The question here is which of 15 crystals of four elements has an effective electron mass of 0.39 mₑ, to within 0.02 mₑ. I calculated the effective electron mass of the candidates one after another with PBE+D3(BJ), using SIESTA.

Earlier calculations provide the minimum direct gap for each of the candidates. These values are collected in the table below.

\begin{tabular}{lrr}
\hline
candidate & structure & minimum direct gap (eV) \\
\hline
LuTlPI & R3m & 2.329 \\
Ba2NaLiBi2 & P-62m & 0.525 \\
Al2Ga2Sb3As & Fmm2 & 0.579 \\
LiAgGeS3 & P2\_1 & 1.660 \\
LaBiI2O2 & P4mm & 1.837 \\
KAgGeF6 & F-43m & 2.131 \\
MgZn6CdS8 & P-42m & 2.233 \\
SrLa4HgSe8 & I-4 & 0.685 \\
La4MgHgSe8 & I-4 & 0.827 \\
Al4In3As4P3 & R3m & 0.959 \\
AlGa4In3Se8 & P3m1 & 0.670 \\
GaInSeS & R3m & 0.593 \\
AlGa2P2N & Imm2 & 0.469 \\
Mg2SnH2O5 & Imm2 & 2.233 \\
Ba2NaLiAs2 & P-62m & 0.754 \\
\hline
\end{tabular}

Among crystals of four elements, a larger minimum direct gap has in earlier calculations mostly gone together with a larger effective electron mass, and I relied on this to choose the next candidate.

1. I began with Al2Ga2Sb3As and found an effective electron mass of 0.12 mₑ.
2. With the result too low, I selected LaBiI2O2, which has a larger minimum direct gap of 1.837 eV. It yielded 0.22 mₑ.
3. This is too low, so I turned to a crystal with a larger minimum direct gap: LuTlPI, whose minimum direct gap is 2.329 eV. It gave 0.58 mₑ.
4. Drawing a straight line through the two most recent points, I expect the target at a minimum direct gap of roughly 2.069 eV. I therefore calculated KAgGeF6, whose minimum direct gap of 2.131 eV is the closest left, and obtained 0.51 mₑ.

The search did not yield a crystal with the target value of 0.39 mₑ. From the trend in my results and the rule I followed, the minimum direct gap of such a crystal should lie between 1.837 eV and 2.131 eV, but no candidate that I have not yet computed falls there. The closest was KAgGeF6, with 0.51 mₑ.